Here the share of N replaced by P is varied until the lattice parameter a of AlN (single layer) comes to 3.4919 Å, allowing 0.0300 Å either way. Each run is a PBEsol calculation in GPAW 26.7.0. Runs can be set up at 0, 25, 50 and 75 %, but not at any setting other than these.

I started at 75 %, which gives 3.7079 Å.

At an end of the range, the first value was too high. There is nothing further out to try, so the search steps inward to 25 %, where the value is 3.3157 Å.

From a straight line through the two most recent results, the target should be at about 47 %. The run at 50 %, as close as possible to that, gives 3.4920 Å.

That falls within the tolerance around the target, which ends the search.